# Shear strain between [001] and [110] and the band gap of SiC (zinc blende)

The aim was to find the shear strain between [001] and [110] that brings the band gap of SiC (zinc blende) to 2.108 eV, within 0.010 eV. I calculated it with G0W0@PBE in VASP. The crystal structures come from an earlier relaxation with PBE. Calculations are possible at 0, +1.2, +2.4 and +3.6 % only, and at no other setting.

My first run was at +3.6 %, and the result is 2.026 eV. At the extreme setting used first, the result was too low. I therefore turned to the remaining side and ran +2.4 %, which gives 2.105 eV. The result meets the target of 2.108 eV within the tolerance, so the search ends after two runs.